The task is to find the thickness of a film with (001) faces at which the density of states near the Fermi level of W2Mo (I4/mmm) reaches 1.973 states/eV per atom, within 0.060 states/eV per atom. Calculations with PBEsol in VASP 6.6.1 answer this. Calculations are available only at 4.7, 9.5, 14.2 and 18.9 Å.

At 18.9 Å, the first run gives 0.788 states/eV per atom. The first run used an extreme setting. Its value was too low. Only settings on one side remain. The next run uses 9.5 Å. It gives 0.977 states/eV per atom. The last step went the right way but not far enough. The next run is at 4.7 Å, further on. It gives 1.959 states/eV per atom. This value is close enough to the target. The search is complete.